Screening crystals that contain aluminium by band gap

Among 12 crystals that contain aluminium, I look for one with a band gap of 3.83 eV, allowing 0.20 eV either way. Each candidate is calculated separately with rSCAN in VASP. For the structures themselves I relied on a prior relaxation with r2SCAN. For every candidate I already know the mean atomic mass, as the following table shows.

```
candidate,structure,mean atomic mass (u)
Cr4AlGa,P4/nmm,50.78
Nb3Al2Mo3,Pmm2,77.57
YScAlN3,Imm2,33.81
Al2GaBSb4,Cm,77.69
La2AlRuO6,R-3,50.19
Ga3AlN4,P3m1,36.52
AlGaIn2S4,I-42m,56.82
AlPO4,Pnma,20.33
Al2GaN3,Cmc2_1,27.62
Ti3Al5,Pmmm,34.81
AlB3P2N2,Cm,18.67
ZrHfAl4C5,R3m,39.79
```

For crystals that contain aluminium, earlier results suggest that the band gap is mostly smaller where the mean atomic mass is higher. I let this guide the search.

First I calculate ZrHfAl4C5, which gives 0.00 eV. To bring the value up, I go to a crystal with a lower mean atomic mass: AlPO4 (20.33 u). It gives 6.51 eV. From the last two results, a straight line suggests a mean atomic mass near 28.34 u. I take Al2GaN3, the nearest of those left at 27.62 u, and obtain 3.95 eV. That matches the target of 3.83 eV, and I stop after three runs.